We determine the pressure at which the volume per atom of BP (zinc blende) reaches 11.137 Å³ to within 0.020 Å³, using PBEsol calculations in Quantum ESPRESSO 7.5. Runs are available exclusively at 0, 2, 4, 6 and 8 GPa, and no intermediate settings were examined.

A first run is performed at 0 GPa and gives 11.527 Å³. The result to date is too high. It is established that pressure lowers the volume per atom, so the search continues with 4 GPa, for which a value of 11.269 Å³ is obtained.

From a linear estimate through the last two points, the target should lie at roughly 6.0 GPa. At 6 GPa, the closest available setting, we obtain 11.150 Å³. The target is reproduced within the tolerance, and the search terminates at this point.